Among 15 point defects in crystals that contain nitrogen, a crystal is sought whose defect formation energy is 3.676 eV, within 0.500 eV. Each candidate is calculated in turn with SevenNet-l3i5+D3(BJ), using SevenNet 0.13.0.

Earlier calculations give the outward shift of the neighbours of each candidate, listed below.

| candidate | crystal structure | defect | mean outward shift of neighbours (Å) |
|---|---|---|---|
| AlGaIn2N4 | P3m1 | Al-on-Ga antisite, cell of 32 atoms | -0.1 |
| GaAlN2 | P4/mmm | N vacancy (next to 2 Al and 4 Ga), +0.8% biaxial strain in the (001) plane, cell of 31 atoms | 0.0 |
| ZnN2O6 | Pa-3 | O vacancy, cell of 35 atoms | -0.1 |
| InAlN2 | P3m1 | Al vacancy, cell of 35 atoms | 0.3 |
| Sc2AlInN4 | R-3m | Sc vacancy, cell of 31 atoms | 0.1 |
| ZrTiN2O | Cc | N vacancy (site 1 of 2), cell of 29 atoms | 0.1 |
| ScAl2N3 | Cm | N vacancy (site 1 of 6), cell of 35 atoms | -0.1 |
| Al5GaN6 | Cm | Ga-on-Al antisite (site 1 of 5), cell of 36 atoms | 0.1 |
| TaNb2N3 | R32 | Ta-on-Nb antisite, −1% biaxial strain in the (0001) plane, cell of 24 atoms | 0.0 |
| AlIn5N6 | P3m1 | N vacancy (site 1 of 6), cell of 35 atoms | -0.1 |
| Sc2Al3InN6 | Cm | N vacancy (next to 2 Al, 2 In and 2 Sc), cell of 35 atoms | -0.1 |
| SiGe4SnN8 | P1 | Si-on-Ge antisite (site 3 of 4), cell of 28 atoms | -0.1 |
| AlN | wurtzite | Al vacancy, cell of 35 atoms | 0.2 |
| YSc3InN5 | Imm2 | Sc vacancy (site 2 of 3), cell of 29 atoms | 0.2 |
| Sc3Al2GaN6 | R3 | Sc vacancy, cell of 23 atoms | 0.1 |

The choice is guided by earlier results for point defects in crystals that contain nitrogen: in these, a larger outward shift of the neighbours mostly accompanies a higher defect formation energy.

The calculation for the Al vacancy in InAlN2, the first candidate, gives a defect formation energy of 8.906 eV. The value lies above the target. The next candidate has a smaller outward shift of the neighbours: the Sc vacancy in Sc2AlInN4, at 0.1 Å, which gives 7.250 eV. As the value is above the target, the N vacancy in GaAlN2 is tried next, having a smaller outward shift of the neighbours (0.0 Å). It yields 3.475 eV. The crystal therefore meets the requirement, and the search stops after three runs.